Target for this search: a density of 8.20 g/cm³ for WS2 (P6_3/mmc), within 0.03 g/cm³, set by choosing the biaxial strain in the (0001) plane. The runs are done with GFN1-xTB in tblite 0.8.0. For now, the runs are limited to the settings -2.4, -1.2, 0, +1.2 and +2.4 %.

Starting at +1.2 %, the calculation gives 7.88 g/cm³. Our value at this stage is too low, and stretching a crystal usually lowers its density. The next setting is therefore 0 %, with a result of 8.04 g/cm³. Following a linear estimate from the last two results, the target lies near -1.2 %, so the next run is at -1.2 %. It gives 8.20 g/cm³. That is close enough to 8.20 g/cm³, and the search stops after three runs.